One candidate at a time, the density of 16 crystals that contain aluminium is calculated with r2SCAN in VASP 6.6.1 until one lies within 0.10 g/cm³ of 3.96 g/cm³.

Each candidate's mean atomic mass, known beforehand, appears in the table below.

```
candidate     structure  mean atomic mass (u)
TaAl3              Cmmm                    65
Al6PN5             P3m1                    22
Al6As3PN2          P31m                    37
AlIn3S6              R3                    56
Zr3Hf3Al6C10       P3m1                    50
Al2GaIn2Sb5          Cm                    96
YSc2AlO6          P-6m2                    30
YScAl2As4        I4/mmm                    61
CsAlSiO4           P6_3                    36
AlB2N3           Cmc2_1                    15
RbAl6Au4          P-6m2                    94
Al3SbAs2           P3m1                    59
AlGaIn2N4          Cmmm                    48
AlIn7P8           P-42m                    67
AlGa2As3             Pm                    65
YSc2AlO6            R32                    30
```

Among crystals that contain aluminium, a higher mean atomic mass has mostly gone with a higher density in earlier results. The choice of candidates follows this trend.

For AlIn7P8, the first candidate, the density comes out as 4.48 g/cm³. Since the result is above the target, the next candidate has a lower mean atomic mass. The choice is Al3SbAs2 (59 u), which gives 3.90 g/cm³. That value lies close enough to 3.96 g/cm³, and this crystal ends the search after two runs.